Data on V2CoNiSi2 (P-4m2): volume per atom versus biaxial strain in the (001) plane

The search described below seeks the biaxial strain in the (001) plane at which V2CoNiSi2 (P-4m2) has a volume per atom of 13.095 Å³, within 0.010 Å³, with every run done with PBEsol in VASP. Runs are available at -1, -0.5, 0, +0.5 and +1 % and at no other settings, which means the setting in question can only be one of these.

At 0 %, the first value obtained is 13.024 Å³.

It is known that stretching a crystal usually gives it more volume. With the current value too low, this pointed the search toward +0.5 %, and the run there gave 13.097 Å³.

That is close enough to 13.095 Å³ to fall within the tolerance, and no further runs were needed.